Aim: find the strain along [001] under uniaxial stress at which TiO2 (I4_1/amd) has a volume per atom of 11.29 Å³ (tolerance 0.01 Å³). Method: PBEsol, run in VASP. Calculations are limited to the settings -2.4, -1.2, 0, +1.2 and +2.4 %.

At 0 % the result is 11.35 Å³.
-2.4 % next, because the value is too high and stretching a crystal usually gives it more volume. Result: 11.23 Å³.
The last two runs, joined by a straight line, meet the target at roughly -1.2 %. Using -1.2 %, the nearest available, gives 11.29 Å³.
Inside the tolerance, so search finished. Total: three runs.